At which pressure does the density of HfTi7Si7Ge (Pm) hit 5.423 g/cm³, within 0.008 g/cm³? We find out by running PBE calculations in CP2K 2026.2. The choice is restricted to the settings we can actually run, which are 0, 1.5, 3 and 4.5 GPa.

Our first run is at 0 GPa. It comes out at 5.262 g/cm³. So far the result is too low. We know that pressure raises the density, so that points to 3 GPa as the next setting. It gives 5.371 g/cm³. A straight line through the last two runs reaches the target at about 4.4 GPa. The nearest available setting is 4.5 GPa, which gives 5.423 g/cm³. Close enough to the target of 5.423 g/cm³, so we are done after three runs.